Finding the biaxial strain in the (0001) plane that gives ReMoSn2S8 (P3m1) a chosen density

This section looks for the biaxial strain in the (0001) plane at which the density of ReMoSn2S8 (P3m1) comes to 5.672 g/cm³ (to within 0.010 g/cm³). The calculations use PBE+D3(BJ) in VASP. A run may be requested at -3, -2, -1 and 0 %, but not at any other setting.

The first run, at 0 %, gives 5.484 g/cm³.

The current value is too low. It is known that stretching a crystal usually lowers its density, so the appropriate next step is -2 %, for which the value is 5.669 g/cm³.

The result falls within the tolerance, so no further runs are needed. In all, two runs were made.